# Search over pressure for the maximum zone-centre phonon frequency without LO shift of CaS (rock salt)

Target: a maximum zone-centre phonon frequency without LO shift of 239 cm⁻¹ for CaS (rock salt), within 1 cm⁻¹. Setting varied: pressure. Method: PBEsol in Quantum ESPRESSO. The data set covers 0, 1, 2, 3 and 4 GPa and no other settings.

First run: at 4 GPa, 260 cm⁻¹. The first result, from an end setting, was too high. Settings on one side are all that is left. We try 3 GPa next. The result is 253 cm⁻¹. A straight line through the last two runs reaches the target at about 1.0 GPa. The nearest available setting is 1 GPa. It gives 239 cm⁻¹. That is within the tolerance. In total the search took three runs.